Mean nearest-neighbour distance of ZnCu2GeTe4 (I-4) as a function of pressure

At which pressure does the mean nearest-neighbour distance of ZnCu2GeTe4 (I-4) reach 2.5246 Å, within 0.0040 Å? Calculations with PBEsol in GPAW answer this. Runs are available only at 0, 1.5, 3, 4.5 and 6 GPa.

The search starts at 3 GPa, which gives 2.5158 Å.
So far the value was too low. The next setting, 0 GPa, lies on the side indicated by the fact that pressure usually brings the atoms closer together. Its result was 2.5556 Å.
The results at 0 GPa and 3 GPa bracket the target. At 1.5 GPa, between them, the value is 2.5345 Å.
Between the adjacent settings 1.5 GPa and 3 GPa, the result passes the target of 2.5246 Å. Both values miss the tolerance. The best available is 3 GPa, giving 2.5158 Å. Interpolating linearly, the target would be reached at about 2.3 GPa.